This record asks which of 12 crystals that contain aluminium has a minimum direct gap of 4.42 eV, to within 0.20 eV. The minimum direct gap is calculated for one candidate at a time with PBE in Quantum ESPRESSO 7.5.

Earlier calculations give the following values of volume per atom for the candidates:

```
candidate    structure  volume per atom (Å³)
Al3GaS6             R3                 17.84
LaLuAl2O6           R3                 10.73
NaLiAl2O4           Pc                 11.69
Y2AlGa2InN6         P1                 14.06
AlGaBAs3        C222_1                 19.94
Y2AlBiO6         Fm-3m                 13.51
AlIn3P4             Cm                 24.85
YAlN2            P-4m2                 14.24
YScAl2N4            Pm                 13.49
TiAl2Ru          F-43m                 14.55
AlBiO3            R-3c                 11.09
YSc2AlN4          P2/m                 11.72
```

For crystals that contain aluminium, earlier results link a larger volume per atom to a smaller minimum direct gap in most cases, so candidates were chosen with this in mind.

Starting with YAlN2, the calculated minimum direct gap is 2.26 eV. Too low. Moving to a smaller volume per atom, the search takes LaLuAl2O6, at 10.73 Å³, which returns 5.13 eV. On a linear estimate the target corresponds to a volume per atom of about 11.60 Å³. Among those left, NaLiAl2O4 lies closest with 11.69 Å³. Its result is 4.39 eV. This crystal is therefore the one sought, and the search ends here.